Finding a wanted minimum direct gap among crystals of space group Cm

Among 13 crystals of space group Cm, I searched for one with a minimum direct gap of 1.95 eV, within 0.05 eV. The calculations used HSE06@PBE in GPAW, one candidate per run. I took structures that had already been relaxed with r2SCAN+D3(BJ). This table lists the known mean atomic mass of every candidate.

| candidate | mean atomic mass (u) |
|---|---|
| Sb4Te2Se3S | 101.12 |
| WMoTeS3 | 83.93 |
| WMo3Se2S6 | 68.50 |
| W2MoS6 | 72.89 |
| Ga4In2Se3S3 | 70.14 |
| In8Se5S3 | 88.10 |
| In8Te2Se3S3 | 94.18 |
| Mo4Se7S | 80.72 |
| Mo2SeS3 | 61.18 |
| BiSb3Te5Se | 129.12 |
| In6Te2Se3S | 101.09 |
| Ga3InSe4 | 79.98 |
| WMoTe4 | 131.70 |

Earlier results tell us something about crystals of space group Cm. When the mean atomic mass is higher, the minimum direct gap is mostly smaller. I relied on that.

W2MoS6 came first. Its minimum direct gap is 1.54 eV. Too low, so I picked Mo2SeS3, whose mean atomic mass is lower at 61.18 u. Its result is 1.96 eV. Mo2SeS3 meets the target with 1.96 eV. That took two runs.